Which of 9 crystals of three elements comes to an effective hole mass of 0.321 mₑ, within 0.008 mₑ, was determined through successive PW91+SOC calculations in GPAW, one candidate per run. All calculations start from geometries that had been relaxed with PBEsol. The table below lists the candidates together with their band gap, taken from earlier calculations.

```json
[
  {"candidate": "ScInN2", "structure": "P-4m2", "band gap (eV)": 1.29},
  {"candidate": "Al4As3P", "structure": "P-43m", "band gap (eV)": 1.27},
  {"candidate": "Al3SbP2", "structure": "I-4m2", "band gap (eV)": 0.86},
  {"candidate": "Si3Ge5Sn2", "structure": "C2", "band gap (eV)": 0.38},
  {"candidate": "InBN2", "structure": "P-4m2", "band gap (eV)": 0.81},
  {"candidate": "GaInN2", "structure": "P-4m2", "band gap (eV)": 0.37},
  {"candidate": "Ga3SbP2", "structure": "I-4m2", "band gap (eV)": 0.35},
  {"candidate": "B3SbP2", "structure": "I-4m2", "band gap (eV)": 0.40},
  {"candidate": "Al4AsP3", "structure": "P-43m", "band gap (eV)": 1.25}
]
```

Among crystals of three elements, a larger band gap has in earlier results mostly gone with a larger effective hole mass, which served as a guide in choosing the next candidate. The initial candidate, Al3SbP2, has a calculated effective hole mass of 0.266 mₑ. This is too low, so a crystal with a larger band gap is taken next: Al4AsP3, with a band gap of 1.25 eV. It gives 0.315 mₑ. This crystal is therefore the one that was sought, and the search ended there.